Calculations with PBEsol in VASP 6.6.1, one candidate at a time, look for an electron affinity of 3.53 eV within 0.10 eV among 16 sheets that contain tin.

Earlier calculations give the band gap of each candidate:

```
candidate,band gap (eV)
SnC,1.129
Zr2TiSnS8,0.634
ZrHf2SnS8,0.867
ZrHfSnSe5S,0.473
PtSnTe4,0.000
Hf4SnSe10,0.244
HfSn3Se3S5,0.362
GeSnSb4S8,0.416
ZrHfSnSeS5,0.736
HfSnO3,3.443
GeSnC2,1.754
Sc2SnTe4,0.452
GeSnPI,1.015
TiSn3S8,0.412
Pt3SnSe8,0.967
Hf2SnS6,1.021
```

In earlier results for sheets that contain tin, band gaps and electron affinities mostly move in opposite directions: a larger band gap usually means a smaller electron affinity. This guides the choice.

Hf2SnS6 first. Its electron affinity comes out as 5.47 eV.

The value is above the target, so the next candidate has a larger band gap. This is GeSnC2 (1.754 eV), which gives 2.99 eV.

Since the result falls short, the next pick has a smaller band gap: SnC at 1.129 eV, yielding 3.49 eV.

This crystal is the one looked for, and the search ends here.